Step by step: choosing the biaxial strain in the (0001) plane for a wanted strain normal to the plane in BN (P6_3/mmc)

The task was to find the biaxial strain in the (0001) plane that brought the strain normal to the plane of BN (P6_3/mmc) to 0.265 %, within 0.040 %. Each run was an rVV10 calculation done in the unnamed code. We could only run calculations at -2.4, -1.2, +1.2 and +2.4 %, so we limited the search to these settings.

As a starting point we chose +1.2 %. The result was 0.191 %. We were below the target and did not yet know the direction, so we tested -1.2 %. The result was -0.204 %. The value moved in the wrong direction, so the next run was on the other side, at +2.4 %. It gave 0.376 %. Neither +1.2 % nor +2.4 % gave a result within the tolerance, although the target of 0.265 % fell between them, and no setting lay between these two. The best we could do was +1.2 %, at 0.191 %. Drawing a straight line between the two results, we estimated that the target would be reached at about +1.7 %.